At which biaxial strain in the (001) plane does the strain normal to the plane of W3Mo3B2P2 (Amm2) reach 0.96 %, within 0.20 %? Calculations with LDA in GPAW answer this. The available settings are limited to -2, -1, +1 and +2 %.

The search begins at +2 %, which gives -1.46 %.

So far the value is too low. It is known that a crystal that is stretched in a plane usually gets thinner across it. This points to -1 % as the next setting. The result is 0.84 %.

This matches the target of 0.96 % within the tolerance. The search stops here.